Which of 12 crystals that contain palladium has a volume per atom of 12.8 Å³, within 0.1 Å³? The volume per atom is calculated for one candidate at a time with EAM in LAMMPS. The mean atomic mass of each candidate is already known and is listed below.

```
candidate    structure  mean atomic mass (u)
CoNi4Pd8Pt3        R3m                108.14
AuPd3             Pmm2                129.06
Co2Cu4PdPt        P4mm                 84.19
ZrCu2Pd         P4/mmm                 81.18
FePd3Pt4         P-4m2                144.43
AuPd              R-3m                151.69
Ni2PdPt           P2/m                104.72
Ni2Pd           I4/mmm                 74.60
Fe4Ni2PdPt        Pmm2                 80.28
CoNiPd            P3m1                 74.68
Ag3Pd             Pnnm                107.51
CoNi2Pd           P2/m                 70.68
```

In earlier results for crystals that contain palladium, those with a higher mean atomic mass mostly also had a larger volume per atom. This trend is used to decide which candidate to try next. FePd3Pt4 is calculated first, and its volume per atom is 14.4 Å³. The value is too high. We move to a lower mean atomic mass and take CoNi4Pd8Pt3 (108.14 u), which gives 13.8 Å³. The value is too high, so the search turns to a lower mean atomic mass: Co2Cu4PdPt, at 84.19 u, gives 12.4 Å³. The value is too low. We move to a higher mean atomic mass and take Ni2PdPt (104.72 u), which gives 12.8 Å³. With this the search is complete. This crystal meets the target of 12.8 Å³ within the tolerance.